## Finding the share of Sn replaced by Si that gives SnO2 (rutile) the wanted mean nearest-neighbour distance

So here's the problem: for SnO2 (rutile), what share of Sn replaced by Si gives a mean nearest-neighbour distance of 1.8122 Å, to within 0.0040 Å? We'll work it out with PBE calculations in ABINIT. Runs exist for 0, 25, 50, 75 and 100 %. Those are the only settings we can pick from.

Our first setting is 0 %, and it gives 2.0937 Å.

So the opening run was at the edge of the range, and it gave too high a value. There is no room to go further out, which means every remaining candidate is on one side. We take 50 % next and get 1.8220 Å.

That went the right way without reaching the target. Going further, to 75 %, gives 1.8115 Å.

Since this is within the tolerance of the target value, there is no need for another run.